Target: a formation energy of −1.45 eV/atom ± 0.07 eV/atom. Candidates: 13 crystals that contain indium. Method: r2SCAN, the unnamed code, one candidate per run. The mean atomic mass of each candidate is already known and is listed below.

| candidate | mean atomic mass (u) |
|---|---|
| Al3InSe4 (Pm-3m) | 63.96 |
| Al2Ga3In2BP8 (Pm) | 46.96 |
| Sc2AlGa4InO12 (P1) | 35.13 |
| InS (rock salt) | 73.44 |
| In2CuSbSe2 (I-4m2) | 95.48 |
| In2CO (P3m1) | 64.41 |
| GaInAsN (P3m1) | 68.37 |
| In2NiF4 (I4/mmm) | 52.05 |
| ScInN2 (R-3m) | 46.95 |
| AlInBAs3 (Cm) | 62.90 |
| InAu2Sn (P-6m2) | 156.87 |
| InBi2BrO4 (P4/mmm) | 84.58 |
| LaSc3InN5 (Imm2) | 45.86 |

Earlier results for crystals that contain indium show that those with a higher mean atomic mass mostly have a higher formation energy. This guides the choice of candidates.

1. Candidate 1: GaInAsN. Result: 0.13 eV/atom.
2. This is too high, so a crystal with a lower mean atomic mass is taken next: Sc2AlGa4InO12, with 35.13 u. It gives −2.58 eV/atom.
3. On a linear estimate the target corresponds to a mean atomic mass of about 48.99 u. Among those left, Al2Ga3In2BP8 lies closest with 46.96 u. Its result is −0.41 eV/atom.
4. A straight line through the last two results puts the target at a mean atomic mass of about 41.29 u. Of the remaining candidates, LaSc3InN5 (45.86 u) comes nearest, and it gives −1.48 eV/atom.

The crystal sought has thus been found, and the search is complete.